### Finding the biaxial strain in the (010) plane that gives MgSiO3 (P2_1/c) a target strain normal to the plane

We determine the biaxial strain in the (010) plane at which MgSiO3 (P2_1/c) has a strain normal to the plane of 1.396 %. The tolerance is 0.100 %. Calculations use PBEsol as implemented in the unnamed plane-wave code. Calculations are available only at -1.6, -0.8, +0.8 and +1.6 %.

Our first run uses +1.6 % and returns −1.210 %. The result to date is too low. The next step follows from the fact that a crystal that is stretched in a plane usually gets thinner across it. Setting −0.8 % gives 0.657 %. We draw a straight line through the last two results. It reaches the target at about −1.75 %. At −1.6 %, the nearest option, we obtain 1.341 %. The target, 1.396 %, is thus met within the tolerance. In total the search took three runs.